Finding a crystal with a chosen formation energy among crystals that contain gallium

We have 11 crystals that contain gallium and want one with a formation energy of −0.49 eV/atom, give or take 0.04 eV/atom. The formation energy is calculated with PBE, using Quantum ESPRESSO 7.5, for one crystal at a time. Before starting, it helps to look at what is already known. The mean nearest-neighbour distance of each candidate has been calculated before and is given below.

```
candidate          mean nearest-neighbour distance (Å)
BaLiGaF6 (P312)                                   2.02
Ga2In2SbAs2P (C2)                                 2.51
GaB3P4 (P-43m)                                    2.06
Sc2Ga3InN6 (P3m1)                                 2.20
GaAlAs2 (Pmn2_1)                                  2.48
Y4GaN5 (R3m)                                      2.19
GaIn5P6 (Pm)                                      2.51
Cr3GaO (Pm-3m)                                    2.08
AlGaIn2Sb4 (R3m)                                  2.74
GaInAs2 (P3m1)                                    2.54
Sc2AlGaS6 (R3)                                    2.46
```

Among crystals that contain gallium, a larger mean nearest-neighbour distance has mostly gone with a higher formation energy in earlier results. This tells us where to look first.

1. For Sc2AlGaS6, our first candidate, the calculation gives −1.29 eV/atom.
2. Since we are below the target, we move to a larger mean nearest-neighbour distance. The candidate is AlGaIn2Sb4 (2.74 Å), and it gives −0.12 eV/atom.
3. Too high. We therefore choose GaInAs2, with a smaller mean nearest-neighbour distance of 2.54 Å, and obtain −0.25 eV/atom.
4. Since we are above the target, we move to a smaller mean nearest-neighbour distance. The candidate is GaAlAs2 (2.48 Å), and it gives −0.41 eV/atom.

After four runs, the search ends without a match. The results so far, together with the rule that guided the search, place the wanted crystal at a mean nearest-neighbour distance between 2.46 Å and 2.48 Å, but none of the untried candidates falls in that range. The closest result was that of GaAlAs2, at −0.41 eV/atom.